Problem: from 13 crystals of space group Pmm2, find a crystal with a maximum zone-centre phonon frequency without LO shift of 212.03 cm⁻¹ (tolerance 10.00 cm⁻¹). The maximum zone-centre phonon frequency without LO shift is computed with MACE-MPA-0 in MACE 0.3.16 for one candidate at a time. Values of mean nearest-neighbour distance, known from earlier calculations, are as follows for each candidate.

| candidate | mean nearest-neighbour distance (Å) |
|---|---|
| Ag2AuSn | 2.9738 |
| CsAlTeS | 2.6683 |
| Li2Ag2BrCl3 | 2.6671 |
| Pd8SiGe3 | 2.5145 |
| ZnSnBiP | 2.5434 |
| KHf2BiO6 | 2.1600 |
| ZrTi3Si4 | 2.6127 |
| NbVCN | 2.1545 |
| Ti2BrN | 2.3028 |
| Ni2AgAu | 2.7164 |
| Zn3BiP | 2.5495 |
| GaIn3SbAs3 | 2.6304 |
| AlAg6As | 2.8751 |

For crystals of space group Pmm2, earlier results suggest that a larger mean nearest-neighbour distance usually comes with a lower maximum zone-centre phonon frequency without LO shift, so the choice follows that trend.

The search begins with KHf2BiO6, and the result is 732.65 cm⁻¹. The value is too high. Moving to a larger mean nearest-neighbour distance, we calculate Ag2AuSn, whose mean nearest-neighbour distance is 2.9738 Å, and obtain 129.02 cm⁻¹. From a linear estimate, the target corresponds to a mean nearest-neighbour distance of roughly 2.8619 Å. We therefore calculate AlAg6As, whose mean nearest-neighbour distance of 2.8751 Å is nearest to this, and obtain 196.41 cm⁻¹. The result is below the target. The next candidate should have a smaller mean nearest-neighbour distance, and Ni2AgAu (mean nearest-neighbour distance 2.7164 Å) gives 205.85 cm⁻¹. Since this value is within the tolerance of the target, the crystal is the one sought, found after four runs.